Using PBEsol in SIESTA, we calculate the minimum direct gap of 10 crystals that contain magnesium, one at a time, until we find one at 0.42 eV within 0.10 eV. The atomic positions and cell shapes were relaxed in advance, using r2SCAN. The following table gives the known mean atomic mass for every candidate.

```
candidate          mean atomic mass (u)
LaYMgO4 (Aem2)                     45.2
LaMgScO4 (Aem2)                    38.9
MgMoN2 (P6_3/mmc)                  37.1
Mg2SiO4 (Pnma)                     20.1
Mg8Te7Se (Pmm2)                    72.9
MgCd2Hg3S6 (P3m1)                  86.9
Mg4Hg2SeS5 (P3m1)                  61.5
Mg4Ta2O9 (P-3c1)                   40.2
MgZn4O5 (Imm2)                     36.6
MgPbSeS (P-6m2)                    85.6
```

Among crystals that contain magnesium, a higher mean atomic mass usually goes with a smaller minimum direct gap, according to earlier results. This helps us decide which candidate to try next.

1. The search opens with MgPbSeS, whose calculated minimum direct gap is 1.03 eV.
2. The result is above the target. We therefore move to a higher mean atomic mass and try MgCd2Hg3S6 (86.9 u), which gives 0.39 eV.

That makes this crystal the one we wanted, and the search is done.